Which of the crystals that contain cadmium has the wanted effective electron mass?

This search covers 11 crystals that contain cadmium. The target is an effective electron mass of 0.218 mₑ, within 0.020 mₑ. We run PBEsol in VASP 6.6.1 for one candidate at a time.

For each candidate, the band gap is known from earlier work. Here are the values.

\begin{tabular}{lr}
\hline
candidate & band gap (eV) \\
\hline
Cd4Te3Se (P-4m2) & 0.5 \\
Zn3CdSe2S2 (R3m) & 1.2 \\
CdPb4Te4S (R3m) & 0.4 \\
MgCd4S5 (I-4) & 1.4 \\
Mg2Cd2HgSe5 (R3m) & 0.4 \\
VCd2BO6 (R3) & 2.1 \\
Mg2ZnCdO4 (R-3m) & 1.8 \\
CdHClO (P6\_3mc) & 2.4 \\
CdSnS2 (R3m) & 0.7 \\
MgCd4Te3Se2 (I-4m2) & 0.7 \\
Zn2CdTe3 (P6\_3mc) & 0.8 \\
\hline
\end{tabular}

For crystals that contain cadmium, earlier results show that a larger band gap mostly goes with a larger effective electron mass. We use this to pick the next candidate. First we calculate Mg2Cd2HgSe5. Its effective electron mass is 0.059 mₑ. This is too low. So we pick a crystal with a larger band gap: Zn2CdTe3, with 0.8 eV. It gives 0.074 mₑ. The result is too low, so we go to a larger band gap. The next candidate is MgCd4S5 (band gap 1.4 eV). We get 0.154 mₑ. A linear estimate from the last two results gives a band gap of about 1.9 eV. Among the crystals left, Mg2ZnCdO4 is nearest, at 1.8 eV. It gives 0.251 mₑ. Result of the search: none. The wanted crystal should have a band gap above 1.4 eV and below 1.8 eV. This follows from the search rule and the results so far. But no candidate we have not yet tried is in that range. The closest we got was 0.251 mₑ, for Mg2ZnCdO4.